Calculations with PBE in GPAW 26.7.0 were used to find the biaxial strain in the (0001) plane that brought the density of Si3Ge (P3m1) to 3.17 g/cm³, within 0.01 g/cm³. Settings available for the runs: -3, -2, -1 and 0 %. Nothing in between could be run.

Started at 0 %. Result: 3.06 g/cm³.

The value so far was too low. Since stretching a crystal usually lowers its density, the next run used −1 %, on the side this pointed to, and gave 3.12 g/cm³.

A straight line through the last two runs reached the target at about −1.8 %. The nearest available setting was −2 %, which gave 3.17 g/cm³.

This result was close enough to the target of 3.17 g/cm³, within the tolerance, and the search was finished.

The full list of runs, in order of execution, is given below.

| strain (%) | density (g/cm³) |
|---|---|
| 0 | 3.06 |
| −1 | 3.12 |
| −2 | 3.17 |